## Control of lattice parameter a in Si2SnC (Pmm2) by pressure

Using PBEsol in GPAW, runs at several settings of the pressure are made until the lattice parameter a of Si2SnC (Pmm2) lies within 0.0050 Å of 3.1647 Å. The available settings are limited to 0, 2.5, 5 and 10 GPa.

A first calculation at 0 GPa gives 3.2170 Å.

Given that pressure usually shortens the lattice parameters and that the present value is too high, the next run uses 5 GPa. Its result is 3.1632 Å.

The target value 3.1647 Å is reached within the tolerance, which ends the search.